SnPb4S5 (I4/mmm): finding the pressure that gives the wanted mean nearest-neighbour distance

The task: find the pressure at which SnPb4S5 (I4/mmm) has a mean nearest-neighbour distance of 2.87 Å, within 0.01 Å. We use PBE in CP2K for each run. Keep the available settings in mind. They are 0, 2, 4 and 8 GPa, and nothing in between.

The first run, at 2 GPa, gives 2.94 Å. With the value too high, we look to what we know: pressure usually brings the atoms closer together. This points to 4 GPa, which gives 2.91 Å. Using a straight line through the last two runs, we expect the target near 6.7 GPa. The closest setting is 8 GPa, and it gives 2.86 Å. That is within the tolerance, so the search stops here.

The following table sums up the runs. Rows follow the order in which they were made.

| pressure (GPa) | mean nearest-neighbour distance (Å) |
|---|---|
| 2 | 2.94 |
| 4 | 2.91 |
| 8 | 2.86 |